**Tuning the mean nearest-neighbour distance of InS (single layer) by biaxial strain in its plane**

The question addressed here is what biaxial strain in its plane gives InS (single layer) a mean nearest-neighbour distance of 2.6039 Å, allowing a deviation of 0.0070 Å. It is answered by calculations with PET-OMat-S in UPET 0.3.1. Runs can be carried out at 0, +1.5, +3 and +6 % and at no other settings.

The first run, at +1.5 %, gives 2.5689 Å. So far the value is too low. It is known that stretching a crystal usually moves its atoms apart. The search therefore continues with +3 %, and the result is 2.5853 Å. A linear estimate from the last two results places the target near +4.7 %, so the next run is made at +6 %, yielding 2.6185 Å. The results for +3 % and +6 %, which are neighbours among the available settings, lie on opposite sides of 2.6039 Å, and neither is within the tolerance. The closest result is that of +6 %, namely 2.6185 Å. Drawing a straight line between the two results, the target is met at about +4.7 %.